Which of 13 crystals that contain nitrogen has a shear modulus of 140 GPa, within 6 GPa? Runs with PET-OMAD-S in UPET test one candidate at a time. The volume per atom of every candidate is known from earlier calculations:

```
candidate   structure  volume per atom (Å³)
Ag2AsPN4          I-4                  11.8
Al2GaAs2N        Imm2                  18.1
YAlGaN3            P1                  12.7
HfNbV2N4        P-6m2                   9.6
Y9ScIn2N12       C2/m                  13.7
YSc6InN8         C2/m                  11.7
VW3CN3             Cm                  10.9
Al3P3N8          R-3m                   8.3
TaW2CN2         P-6m2                  10.3
HfTiN2           Pmmn                  10.4
TaNb2CN2           Pm                  11.5
Y2AlInN4         P3m1                  15.4
Zr8C7N          Fm-3m                  12.6
```

Guide for the search: in earlier results for crystals that contain nitrogen, the shear modulus is mostly lower where the volume per atom is larger. Start with YAlGaN3. The run gives 68 GPa. The result is too low. Next is a crystal with a smaller volume per atom: TaW2CN2, with 10.3 Å³. It gives 207 GPa. A straight line through the last two results puts the target at a volume per atom of about 11.5 Å³. Of the candidates left, TaNb2CN2 comes nearest with 11.5 Å³, and it gives 153 GPa. A linear estimate places the target near a volume per atom of 11.8 Å³. The next candidate is Ag2AsPN4 (11.8 Å³), the closest of those remaining, with a result of 56 GPa. Too low. So the next candidate has a smaller volume per atom. This is YSc6InN8, at 11.7 Å³. Result: 138 GPa. It meets the target of 140 GPa within the tolerance. The search stops after five runs.